Question: which share of S replaced by Te gives PbS (rock salt) a mean nearest-neighbour distance of 3.20 Å, to within 0.01 Å? Runs with VASP at the PBE level settle it. No setting other than 0, 25, 50, 75 and 100 % can be run.

The first run, at 50 %, gives 3.16 Å. This falls short of the target, but a single run cannot show the direction. At 75 %, the second run yields 3.22 Å. The target of 3.20 Å falls between the results for 50 % and 75 %, two adjacent settings, and neither result is within tolerance. So no setting fits. The closest is 75 % (3.22 Å), and a straight line between the two meets the target at roughly 67 %.